**Tuning the Fermi velocity of Ti (P6/mmm) through the strain along [1-100] under uniaxial stress**

Our aim is a Fermi velocity of 2.275 ×10⁵ m/s for Ti (P6/mmm), within 0.010 ×10⁵ m/s, by choosing the strain along [1-100] under uniaxial stress. We find the right setting through r2SCAN calculations done with VASP. The settings open to us are limited to -2.4, -1.2, 0, +1.2 and +2.4 %, so only these can be considered.

We begin at +2.4 %, which gives 2.064 ×10⁵ m/s.

Since the first run sat at an extreme setting and gave too low a value, only one direction is left to search. The next run used 0 %. It gave 2.230 ×10⁵ m/s.

Fitting a straight line to the last two points, we expect the target at roughly -0.7 %. The closest available choice, -1.2 %, yields 2.274 ×10⁵ m/s.

With this, the target of 2.275 ×10⁵ m/s is met within the tolerance, and we stop.